## Locating a target maximum zone-centre phonon frequency without LO shift among crystals that contain tin

Among 10 crystals that contain tin, one with a maximum zone-centre phonon frequency without LO shift of 1120 cm⁻¹, within 20 cm⁻¹, is sought. The maximum zone-centre phonon frequency without LO shift is calculated for one candidate after another with PBEsol in the unnamed code.

Values of the mean nearest-neighbour distance, obtained in earlier calculations, are given for each candidate in the following table.

```json
[
  {"candidate": "Si7Sn3", "structure": "R3m", "mean nearest-neighbour distance (Å)": 2.414},
  {"candidate": "CaSnO3", "structure": "R-3", "mean nearest-neighbour distance (Å)": 2.105},
  {"candidate": "Si2Ge3Sn", "structure": "Imm2", "mean nearest-neighbour distance (Å)": 2.430},
  {"candidate": "GeSn2Se2S", "structure": "P3m1", "mean nearest-neighbour distance (Å)": 2.792},
  {"candidate": "SnCO4", "structure": "C2/m", "mean nearest-neighbour distance (Å)": 1.516},
  {"candidate": "ZnSnSbP", "structure": "I2_12_12_1", "mean nearest-neighbour distance (Å)": 2.489},
  {"candidate": "SrSn2PbO6", "structure": "P4/mmm", "mean nearest-neighbour distance (Å)": 2.198},
  {"candidate": "Si2Ge3Sn", "structure": "P3m1", "mean nearest-neighbour distance (Å)": 2.431},
  {"candidate": "Nb3SnPb2O9", "structure": "P-3m1", "mean nearest-neighbour distance (Å)": 2.180},
  {"candidate": "HfSiSn2O8", "structure": "Cmmm", "mean nearest-neighbour distance (Å)": 1.916}
]
```

It is known from earlier results for crystals that contain tin that the maximum zone-centre phonon frequency without LO shift is mostly lower when the mean nearest-neighbour distance is larger. The search is directed accordingly. The first candidate is ZnSnSbP, for which a maximum zone-centre phonon frequency without LO shift of 300 cm⁻¹ is obtained. Too low a value is obtained, so the search moves to a smaller mean nearest-neighbour distance. For SnCO4, with 1.516 Å, the result is 1113 cm⁻¹. The target is met by this crystal, so no further candidates are examined.